Finding the biaxial strain in the (001) plane that gives NaFeAs (P4/nmm) a target maximum atomic spin moment

The aim is to find the biaxial strain in the (001) plane at which NaFeAs (P4/nmm) has a maximum atomic spin moment of 1.733 μB to within 0.010 μB, using PBE in VASP. The settings open to us are limited to -3, -2, -1 and 0 %.

We started at 0 %, which gives 1.824 μB. Starting from an extreme setting gave a value above the target. That leaves only the settings on one side, and -1 % comes next, at 1.758 μB. Right direction, not far enough: the run at -2 % yields 1.687 μB. The search ends without a match. The results for -2 % and -1 %, which are neighbours, bracket 1.733 μB, yet both fall outside the tolerance. -1 % comes closest with 1.758 μB. Linear interpolation puts the target at about -1.4 %.